# Control of the transverse strain of SrCuSeF (P4/nmm) through the strain along [110] under uniaxial stress

I searched for the strain along [110] under uniaxial stress at which the calculated transverse strain of SrCuSeF (P4/nmm) equals -0.3 % within 0.1 %. All runs used HSE06 in the unnamed code. I could run the calculations only at the following settings: -2, -1, +1 and +2 %.

At -1 %, the first calculation yielded 0.4 %. The last result was too high, and because a crystal that is stretched in one direction usually shrinks across it, the following run used +2 %. It returned -0.7 %. A straight line through the last two runs reaches the target at about +0.9 %. The nearest available setting is +1 %, and it gave -0.4 %. With this value inside the tolerance, I ended the search, having made three runs.